### Volume per atom of CoPtSeO (R3m) as a function of strain along [1-100] under uniaxial stress

We look for the strain along [1-100] under uniaxial stress that brings the volume per atom of CoPtSeO (R3m) to 14.354 Å³ (tolerance 0.010 Å³), calculating with PW91 in SIESTA 5.4.2. Only the settings 0, +0.75, +1.5 and +2.25 % are available for runs.

The first run, at 0 %, gives 14.319 Å³. So far the result is too low. It is known that stretching a crystal usually gives it more volume, so +1.5 % is the next setting to try. It gives 14.419 Å³.

The last two runs, joined by a straight line, point to about +0.52 %. The closest setting we can use is +0.75 %, giving 14.374 Å³. The closest result is 14.374 Å³ for +0.75 %, which is still outside the tolerance. Its neighbour setting gives a result on the other side of 14.354 Å³, so the target lies between 0 % and +0.75 %. A straight line through both results crosses the target at about +0.48 %.